Among 10 crystals of four elements, the aim is one with a density of 5.160 g/cm³, give or take 0.200 g/cm³. The density is calculated with LDA in VASP for one candidate after another. Already on hand for all candidates is the mean atomic mass, given below.

| candidate | structure | mean atomic mass (u) |
|---|---|---|
| WMoTe2Se2 | P-6m2 | 115 |
| PdPt3Si3Ge | Pm | 106 |
| LuScV2O8 | I-4m2 | 37 |
| SrMnSO2 | P4/mmm | 41 |
| InSb3Te5Se | Pm | 120 |
| Y6ScInN8 | C2/m | 50 |
| Ta2Nb3VN6 | P3 | 65 |
| SrHfFe2O6 | P4/mmm | 47 |
| Zn3CdTe2Se2 | P3m1 | 90 |
| ScZnAlO4 | R3m | 29 |

For crystals of four elements, earlier calculations suggest that the density is mostly higher when the mean atomic mass is higher. The choice of candidates follows that trend. The search starts with WMoTe2Se2, which gives 8.825 g/cm³. Too high, then. Next is Ta2Nb3VN6, whose mean atomic mass of 65 u is lower, and it yields 10.014 g/cm³. The result for Ta2Nb3VN6 moved away from the target, against the rule of thumb, so mean atomic mass is not all that counts. The search goes on. Since the value is above the target, ScZnAlO4 follows, its mean atomic mass of 29 u being lower. It returns 4.549 g/cm³. The last two points suggest, along a straight line, a mean atomic mass near 33 u. Among those left, LuScV2O8 is closest at 37 u, and its result is 5.259 g/cm³. Done: LuScV2O8 gives 5.259 g/cm³, which meets the target after four runs.